The aim is the biaxial strain in the (0001) plane at which Ti2CN (R-3m) has a density of 5.18 g/cm³, to within 0.01 g/cm³. Calculations use GFN1-xTB in tblite. The choice is limited to 0, +1, +2 and +3 %, since calculations are possible at these settings and at no others.

The search begins at +1 %, with a result of 5.25 g/cm³. It is known that stretching a crystal usually lowers its density. Because the current value is too high, the next run used +3 % and obtained 5.12 g/cm³. By a straight line through the last two runs, the target lies at about +2.1 %. Taking the nearest setting, +2 %, the result is 5.18 g/cm³. Since the result is within the tolerance, the search ends.